# Setting the pressure to get the target lattice parameter b for Ni2PdRuSi2Ge2 (Pm)

The question was what pressure brings the lattice parameter b of Ni2PdRuSi2Ge2 (Pm) to 3.0752 Å, give or take 0.0090 Å. I searched for the answer with PET-OMat-S in UPET 0.3.1. Runs are possible only at 0, 5, 10 and 20 GPa.

The first calculation was at 0 GPa. It came out at 3.1773 Å.

The value so far was too high. Since pressure usually shortens the lattice parameters, I knew which side to go to, and the next run at 10 GPa gave 3.0806 Å. This meets the target of 3.0752 Å within the tolerance, and I ended the search after two runs.